Using PET-MAD-S 1.6 in UPET, we look for the biaxial strain in the (10-10) plane that brings the mean nearest-neighbour distance of WSiC2 (P6_3mc) to 1.9080 Å, within 0.0020 Å. The set of allowed settings is limited to -3.6, -2.4, -1.2 and 0 %.

As a starting point, we take 0 %. The result is 1.9196 Å. To correct a value that is too high, we use the fact that stretching a crystal usually moves its atoms apart. This leads to -2.4 %, and the run gives 1.8951 Å. If we draw a straight line through the last two results, it meets the target at roughly -1.1 %. We use the closest setting, -1.2 %, and obtain 1.9070 Å. With this result close enough to 1.9080 Å, the search ends after three runs.